At what share of Si replaced by C does the mean nearest-neighbour distance of Si3Ge (P-4m2) reach 1.7396 Å, within 0.0070 Å? We answer this with PBEsol calculations in GPAW. The calculations can be done at 0, 33.3, 50, 83.3 and 100 %. No other settings are available.

Our first setting is 100 %. It gives 1.7167 Å.

The first run sat at one end of the settings, and the value was too low. There is nowhere to go but the other way. So the next run uses 50 %, which gives 1.9884 Å.

Now we know the target lies between 50 % and 100 %. The next run is at 83.3 %. It gives 1.7350 Å.

The search ends here, after three runs, since this result meets the target within the tolerance.

If we interpolate between the runs, the value hits exactly 1.7396 Å at about 82.7 %.